The aim is to find the biaxial strain in the (010) plane at which the minimum direct gap of MgTa2SnO8 (Amm2) reaches 2.31 eV, within 0.01 eV. This is determined with PBE calculations in Quantum ESPRESSO. Runs are available at -1, -0.5, 0, +0.5 and +1 % and at no intermediate or further settings.

The first run, at 0 %, gives 2.42 eV. The value is above the target, and the direction of change is not yet known, so a second run is done at -1 %, giving 2.31 eV. This meets the target within the tolerance. The search stops here, with two runs made in total.